For NaNO2 (Imm2), the question is what share of Na replaced by Li gives a lattice parameter b of 5.0722 Å, within 0.0200 Å. Runs at different settings were calculated in VASP 6.6.1 with PBEsol. Only a fixed set of settings is available for the runs, namely 0, 33.3, 66.7 and 100 %.

The search starts at 0 %, where the result is 5.4185 Å. Since the first result was too high and it came from the setting at the very end of the range, the search had to move in the only direction left. This led to 33.3 %, which gave 5.2717 Å.

A linear estimate from the last two runs gives about 79 %. The next run is therefore made at 66.7 %, the nearest available setting, and gives 5.1555 Å. A straight line through the last two runs reaches the target at about 91 %. The nearest setting available is 100 %, which gives 5.0735 Å. With this value inside the tolerance, the search is finished.